**Setting the mean nearest-neighbour distance of SrPd2Ge2 (I4/mmm) by share of Pd replaced by Au**

Objective: find the share of Pd replaced by Au at which the mean nearest-neighbour distance of SrPd2Ge2 (I4/mmm) reaches 2.735 Å, within 0.003 Å. Method: PBEsol calculations in VASP. The set of permitted settings is 0, 25, 50, 75 and 100 %. Runs outside this set are not possible.

At 0 %, the first result is 2.676 Å. The first run used an end setting of the range and the result was too low. Only settings on one side remain. The next run uses 25 %, which gives 2.677 Å. The last step went in the right direction but not far enough. The next run is at 50 %, further on. It gives 2.720 Å. The step was too small. Going further, to 75 %, gives 2.722 Å. Continuing in the same direction, the run at 100 % gives 2.734 Å. The result meets the target of 2.735 Å within tolerance. The search ends after five runs.